Finding the share of Ni replaced by Cu at which In2NiAgAu (P3m1) reaches a target lattice parameter a

We seek the share of Ni replaced by Cu at which the lattice parameter a of In2NiAgAu (P3m1) reaches 4.538 Å within 0.003 Å, using calculations with PET-OMat-S in UPET. Runs exist for 0, 33.3, 66.7 and 100 % and for no other setting.

We start at 66.7 %, which gives 4.547 Å.

The value is too high. Since a single run gives no direction, a second run follows at 33.3 %, giving 4.531 Å. The target of 4.538 Å falls between the results for 33.3 % and 66.7 %, two adjacent settings, and no available setting reaches it within tolerance. The closest run is 33.3 %, giving 4.531 Å. Straight-line interpolation puts the target at roughly 48 %.